A crystal with the wanted ionisation energy among films with (100) faces

The target was an ionisation energy of 8.2 eV, within 0.1 eV. The candidates were 9 films with (100) faces. I calculated one at a time, with HSE06@PBE in GPAW 26.7.0. All crystal structures come from an earlier relaxation with PBEsol.

From earlier calculations, the candidates have the following band gaps.

```
candidate         crystal structure             film  band gap (eV)
SnPb3Te2Se2(100)               C2/m           21.6 Å           0.49
GeSnO4(100)                 P-42_1m            9.2 Å           3.30
Al2O3(100)                     C2/m           17.3 Å           6.10
AlInAg2Se4(100)                 I-4           12.0 Å           1.29
Ta2O5(100)                     Pmmn            9.6 Å           4.20
ZrHfO4(100)                   I-4m2            8.0 Å           5.92
MgGeO3(100)                    Pnma           10.3 Å           3.75
Ca2SnO4(100)                   Pbam            8.6 Å           3.23
Si5Ge(100)                    I-4m2  7.8 Å, H-capped           1.88
```

Among films with (100) faces, a larger band gap mostly goes with a higher ionisation energy. That guides the choice here. I started with Ta2O5(100), which gave 7.3 eV. Too low. Next was ZrHfO4(100), with a larger band gap of 5.92 eV. The result was 8.0 eV. That falls short. A crystal with a larger band gap should help, so I ran Al2O3(100), whose band gap is 6.10 eV. It gave 8.2 eV. That matches 8.2 eV within the tolerance. This is the one. It took three runs.